To find a crystal among 12 films that contain silver with a surface energy of 0.97 J/m² (within 0.03 J/m²), candidates were calculated one after another at the EAM level using LAMMPS 22 Jul 2025. The following table collects the mean nearest-neighbour distances of the candidates, which are known from earlier calculations.

| candidate | crystal structure | film | mean nearest-neighbour distance (Å) |
|---|---|---|---|
| AgAu2Pt3(010) | Amm2 | 6.9 Å | 2.6496 |
| CoCu2Ag(11-20) | P3m1 | 6.5 Å | 2.5173 |
| Ag2Au(0001) | CdI2 type | 14.5 Å | 2.8534 |
| Ti3Ag(111) | Cu3Au type | 4.7 Å | 2.8435 |
| AlAg(001) | I4_1/amd | 8.4 Å | 2.8077 |
| AgAu6(001) | C2/m | 6.4 Å | 2.7185 |
| AgAu3(100) | I4/mmm | 4.1 Å | 2.7381 |
| NiCu2Ag(110) | P4mm | 5.7 Å | 2.5156 |
| AgAu(101) | P4/mmm | 9.4 Å | 2.7672 |
| AlAg4(10-11) | R-3m | 5.0 Å | 2.7482 |
| CoCuAg(11-20) | P3m1 | 6.6 Å | 2.5108 |
| MgAg3(111) | Cu3Au type | 9.4 Å | 2.8529 |

In earlier results for films that contain silver, crystals with a larger mean nearest-neighbour distance mostly had a lower surface energy, which guides the selection here.

For the first candidate, AgAu6(001), the calculation gives 1.29 J/m². The value lies above the target, and the next candidate, MgAg3(111), has a larger mean nearest-neighbour distance of 2.8529 Å. It yields 0.74 J/m². On a linear estimate from the two most recent results, the target corresponds to a mean nearest-neighbour distance near 2.7967 Å. The closest remaining candidate is AlAg(001), at 2.8077 Å. Its result is 0.99 J/m². This matches the target of 0.97 J/m² within the tolerance, so this crystal is the one in question.